Screening of crystals that contain boron by formation energy

The question addressed was which of 13 crystals that contain boron would have a formation energy of -0.43 eV/atom with a tolerance of 0.05 eV/atom. Calculations with rev-vdW-DF2 in Quantum ESPRESSO 7.5 were performed on one candidate at a time. The mean atomic mass of each candidate was already known and is listed in the following table.

| candidate | structure | mean atomic mass (u) |
|---|---|---|
| AuBS2 | Pmc2_1 | 68.0 |
| Ga3B3As2N4 | P3m1 | 37.3 |
| AgBS2 | Pmc2_1 | 45.7 |
| GaB2N3 | Amm2 | 22.2 |
| BN | P-6m2 | 12.4 |
| B3AsN2 | C2/m | 22.6 |
| B4PN3 | Imm2 | 14.5 |
| ScB2N3 | P6_3/mcm | 18.1 |
| InBN2 | P-3m1 | 38.4 |
| ScGa2B3As6 | P3m1 | 55.5 |
| GaB3As2N2 | Pmm2 | 35.0 |
| ScBSb2 | Pmma | 74.8 |
| BSbAs2 | P-3m1 | 70.6 |

In earlier results for crystals that contain boron, crystals whose mean atomic mass was higher mostly also had a higher formation energy. Candidates were chosen with this in mind.

The search began with GaB2N3, which gave a formation energy of -0.89 eV/atom. The value lay below the target, so the search moved to a higher mean atomic mass. For InBN2, with 38.4 u, the calculation gave 0.24 eV/atom. The value lay above the target, so the search moved to a lower mean atomic mass. For GaB3As2N2, with 35.0 u, the calculation gave 0.14 eV/atom. To lower the result, a candidate with a lower mean atomic mass was selected, namely B3AsN2 (22.6 u). It gave -0.49 eV/atom. After four runs, the search was closed without a result. The rule that guided it, applied to the values already obtained, called for a mean atomic mass between 22.6 u and 35.0 u. No candidate that remained untried fell within these bounds, and the nearest value found was -0.49 eV/atom, for B3AsN2.